Finding the thickness of a film with (110) faces at which TiAl2Ag (P4/mmm) reaches a given work function

A value of the thickness of a film with (110) faces is looked for at which the work function of TiAl2Ag (P4/mmm) lies within 0.010 eV of 4.035 eV. The calculations are done in VASP 6.6.1 with PBE. The crystal structures used here had been relaxed beforehand with a different method, PBEsol. For this question, the settings at which runs can be carried out are 4.1, 6.1, 8.1 and 10.2 Å, and no others.

At 10.2 Å, the first run gives 4.281 eV. A value that is too high was found at the first setting, which lies at the edge of the available range. All remaining candidates are on one side of it. 6.1 Å is therefore chosen, and the result is 4.198 eV. The target has not yet been reached, although the last step went the right way. A run further on, at 4.1 Å, gives 4.040 eV. The target is therefore met within the tolerance, and the search ends here after three runs.